Using the unnamed code and HSEsol, the minimum direct gap of 12 crystals that contain selenium is calculated one candidate at a time until a value of 1.40 eV within 0.06 eV is found. Structural relaxation had been carried out separately, with PBEsol, prior to these calculations.

For every candidate, the mean atomic mass is available in advance, as listed here.

| candidate | structure | mean atomic mass (u) |
|---|---|---|
| Zn4TeSe3 | R3m | 78 |
| ZnAlGaSe4 | I-4 | 68 |
| Cd4Hg2SeS5 | P3m1 | 91 |
| GaCuSe2 | I-42d | 73 |
| Cd4Se3S | R3m | 90 |
| ScGaCu2Se4 | I-4 | 70 |
| RbLaSeO | Pmm2 | 80 |
| Li2H6SeSO10 | P1 | 15 |
| Mg3Zn2CdSe6 | P31m | 66 |
| Zn5TeSe4 | I-4m2 | 77 |
| Cd3SeS2 | Imm2 | 80 |
| Mg2Zn3SeS4 | R3m | 45 |

The choice is guided by earlier results for crystals that contain selenium, in which a higher mean atomic mass mostly came with a smaller minimum direct gap.

The search starts with Li2H6SeSO10, which gives 6.06 eV. With the result too high, Cd4Se3S is calculated next, as its mean atomic mass of 90 u is higher. The value obtained is 1.44 eV. This is the crystal that was looked for. The search is concluded after two runs.